At which thickness of a film with (010) faces does the mean nearest-neighbour distance of CN (Pnnm) come to 1.409 Å, within 0.001 Å? We find out with PBEsol in the unnamed plane-wave code. We can run the calculation only at 7.9, 10.6, 13.2 and 15.8 Å.

The search starts at 7.9 Å, with a result of 1.404 Å.

With the first run placed at the extreme end of the range and its result too low, the search could only move in one direction. 13.2 Å was therefore tried next, giving 1.413 Å.

The results at 7.9 Å and 13.2 Å bracket the target. The next run, at 10.6 Å, lies between them and yields 1.409 Å.

The result is within the tolerance, so no further run is needed.

The table lists every run above in the order it was made.

| thickness (Å) | mean nearest-neighbour distance (Å) |
|---|---|
| 7.9 | 1.404 |
| 13.2 | 1.413 |
| 10.6 | 1.409 |